# Pressure as a means of fixing the lattice parameter a of Si3C (R3m)

Aim: to find the pressure at which the lattice parameter a of Si3C (R3m) reaches 3.4079 Å, within 0.0200 Å. Method: PET-OMat-S calculations in UPET. The available settings are limited to 0, 5, 10, 15 and 20 GPa, and each run uses one of these.

Starting at 5 GPa, the calculation yields 3.3345 Å. The current result is too low. It is known that pressure usually shortens the lattice parameters, so the search moves to 0 GPa, where the value is 3.4179 Å. The result agrees with the target of 3.4079 Å to within the tolerance, so the search is complete after two runs.